### Finding the thickness of a film with (110) faces for a target density of states near the Fermi level in Mo (bcc)

The workflow varies the thickness of a film with (110) faces for Mo (bcc). It stops when the calculated density of states near the Fermi level is within 0.01 states/eV per atom of 0.75 states/eV per atom. All runs use PBEsol in FLEUR MaX-R8.1. The calculations start from structures that had already been relaxed with r2SCAN. The available settings are limited to 6.6, 11.1, 15.5 and 19.9 Å.

Run one uses 19.9 Å. It yields 0.71 states/eV per atom. The first run used the setting at one end of the range, and its value is too low. Only settings on one side of it remain. The next run uses 11.1 Å. It gives 0.80 states/eV per atom. Since the target lies between the values at 11.1 Å and 19.9 Å, the search narrows to that range. The next setting is 15.5 Å. It gives 0.74 states/eV per atom. This meets the tolerance. The workflow ends the search.